Among 10 crystals that contain nitrogen, we look for one with a density of 7.695 g/cm³ within 0.100 g/cm³, calculating candidates one at a time with PBE in VASP.

The table gives the known mean atomic mass of each candidate.

| candidate | mean atomic mass (u) |
|---|---|
| Y2Hf2InN5 (R-3m) | 72 |
| Zr5CN4 (R-3m) | 52 |
| Zr3Si3N8 (C2) | 34 |
| TiAl3N4 (P-43m) | 23 |
| AlMoN2 (P3m1) | 38 |
| HfTi3N4 (Cmmm) | 47 |
| HfW2MoN4 (P3m1) | 87 |
| YSc2InN4 (I4/mmm) | 44 |
| Zr2V3N5 (R-3m) | 41 |
| In2B2PN3 (Cm) | 41 |

Earlier results for crystals that contain nitrogen show that those with a higher mean atomic mass mostly have a higher density, which guides the choice. The first candidate, HfW2MoN4, gives 13.700 g/cm³. The value exceeds the target, so HfTi3N4, with a lower mean atomic mass of 47 u, comes next and gives 7.714 g/cm³. The search therefore ends here, with this crystal as the one sought.